GaSe (single layer): setting the electron affinity by biaxial strain in its plane

The question is which biaxial strain in its plane brings the electron affinity of GaSe (single layer) to 3.205 eV, within 0.020 eV. Calculations with PBE0@PBE in GPAW 26.7.0 answer it. Before these calculations, each structure was relaxed with PBEsol. The set of possible settings is limited to -0.8, 0, +0.8 and +1.6 %.

The search starts at 0 %. The result is 3.036 eV. The value falls short of the target. One run cannot show which way to go. A second run at +1.6 % gives 3.362 eV. Fitting a straight line to the last two points puts the target at about +0.83 %. The run at +0.8 %, the nearest option, gives 3.199 eV. The value falls inside the tolerance. The search took three runs in all.